The aim is the biaxial strain in the (010) plane at which Mn6Ni5Pt (P2/m) has a volume per atom of 12.862 Å³ (tolerance 0.004 Å³). Runs were done with PBE in VASP 6.6.1. There are no runs outside -3.6, -2.4, -1.2 and 0 %, so intermediate settings cannot be checked.

The initial calculation at −3.6 % gives 12.852 Å³. Current result: too low. Stretching a crystal usually gives it more volume, so the correction points one way, and −2.4 % is the next run. It gives 12.863 Å³. That is close enough to 12.862 Å³ to be within the tolerance, so no further runs are needed.